The question is at which biaxial strain in the (100) plane the mean nearest-neighbour distance of SiO2 (Pccn) reaches 1.607 Å, within 0.001 Å. Calculations with r2SCAN in VASP answer it. No settings other than 0, +1, +2 and +3 % were accessible to the calculations.

The search starts at +1 %, which gives 1.612 Å.

The result is too high, and because stretching a crystal usually moves its atoms apart, the search moves to 0 %, where the value is 1.608 Å.

The search thus ends after two runs, the target of 1.607 Å being met within the tolerance.